# Searching crystals that contain aluminium for a target band gap

Question: which of 12 crystals that contain aluminium reaches a band gap of 1.95 eV, within 0.09 eV? I answer it one calculation at a time, with r2SCAN in the unnamed code.

The mean atomic mass of each candidate is already known:

| candidate | structure | mean atomic mass (u) |
|---|---|---|
| AlCu7 | Fm-3m | 59.0 |
| Zn2AlInO5 | P6_3/mmc | 39.2 |
| ZrAlCu2 | Heusler | 61.3 |
| Al2W2SO7 | Imm2 | 47.1 |
| GaAlP2 | P-4m2 | 39.7 |
| Al2Ru | Fddd | 51.7 |
| NbAlPb2O6 | Amm2 | 63.0 |
| TiAlIrRu | P4mm | 92.0 |
| ScAlGa2O6 | P-6m2 | 30.7 |
| AlIn3Sb4 | P3m1 | 107.3 |
| Al3InAs3P | Cm | 56.4 |
| Sc2AlIn2N5 | C2/m | 41.7 |

Earlier results for crystals that contain aluminium show that those with a higher mean atomic mass mostly have a smaller band gap. I use this to choose candidates. I start with ScAlGa2O6. Its band gap comes out at 3.30 eV. That is above the target. Next is Al3InAs3P, with a higher mean atomic mass of 56.4 u. Result: 1.77 eV. Linear estimate: the target lies near a mean atomic mass of 53.4 u. The closest remaining candidate is Al2Ru (51.7 u), which gives 0.17 eV. The result for Al2Ru moved away from the target, against the rule of thumb. So the mean atomic mass is not all that counts. I continue. We need to bring the value up, so the next crystal should have a lower mean atomic mass. We pick Zn2AlInO5 (39.2 u) and get 2.15 eV. A straight line through the last two results puts the target at a mean atomic mass of about 40.5 u. Of those left, GaAlP2 comes nearest, at 39.7 u. It gives 1.88 eV. That matches 1.95 eV, so the search ends here.